The task is to find, among 11 sheets that contain tungsten, a crystal whose minimum direct gap is 1.412 eV, within 0.030 eV. Each candidate is calculated in turn with r2SCAN+D3(BJ) as implemented in VASP 6.6.1.

The mean nearest-neighbour distance of each candidate is known from earlier calculations and is listed in the following table.

| candidate | form | mean nearest-neighbour distance (Å) |
|---|---|---|
| W4Se7S | single layer | 2.4881 |
| WMo2Se6 | single layer | 2.5272 |
| W2TeS3 | single layer | 2.4548 |
| W2MoSeS5 | single layer | 2.4144 |
| WAsBr | single layer | 2.5798 |
| WMo3Se4S4 | single layer | 2.4445 |
| WSe2 | 4 layers | 2.5310 |
| W2TeSe2S | 2 layers | 2.5013 |
| WMoS4 | single layer | 2.4023 |
| W2MoSe2S4 | 2 layers | 2.4274 |
| W2TeSe3 | 2 layers | 2.5624 |

Among sheets that contain tungsten, a larger mean nearest-neighbour distance has mostly gone together with a smaller minimum direct gap in earlier results, and the choice of candidates is guided by this.

1. The first candidate is WMo2Se6, with a minimum direct gap of 1.589 eV.
2. The value exceeds the target, so we turn to a larger mean nearest-neighbour distance and calculate W2TeSe3 (2.5624 Å), which yields 1.418 eV.

This crystal is therefore the one that was sought, and the search ends after two runs.